Which of these 9 crystals with the spinel structure has a minimum direct gap of 3.507 eV, within 0.200 eV? I answered this with LAK calculations in VASP 6.6.1, one candidate after another. Before these calculations I relaxed the structures with PBEsol. Below are the candidates with their known mean atomic mass.

```
candidate,mean atomic mass (u)
Lu2ZnS4,78
ZnIn2O4,51
Mg2SiO4,20
ZnAl2O4,26
Lu2CdS4,84
MnGa2O4,37
MgSc2S4,35
MgAl2O4,20
Lu2HgS4,97
```

For crystals with the spinel structure, earlier results suggest that the minimum direct gap is mostly smaller when the mean atomic mass is higher. I pick the next candidate with this in mind.

The first run, on ZnAl2O4, gives 4.998 eV. To bring the value down I go to a higher mean atomic mass: MnGa2O4 at 37 u gives 2.009 eV. Going by a straight line through the last two results, the target lies near a mean atomic mass of 31 u. The closest remaining candidate is MgSc2S4, at 35 u, which gives 2.271 eV. After three runs, I have not found a suitable crystal. The results and the search rule place the wanted mean atomic mass between 26 u and 35 u, and no remaining candidate lies there. MgSc2S4 came closest, with 2.271 eV.